The Young's modulus of InAs (zinc blende) depends on the share of In replaced by Al. The aim is a value of 99.8 GPa, within 2.0 GPa. The runs use PBE in VASP 6.6.1. Calculations are available only at 25, 50, 75 and 100 %.

The first run is at 50 %. It gives 80.4 GPa. The value so far is below the target. The direction of change is not yet known. A second run at 25 % gives 60.5 GPa. By a straight line through the last two results, the target lies at about 74 %. Of the available settings, 75 % is nearest. It yields 89.4 GPa. A straight line through the last two runs reaches the target at about 93 %. The nearest available setting is 100 %. It gives 99.9 GPa. The target of 99.8 GPa is reached within the tolerance. The search ends after four runs.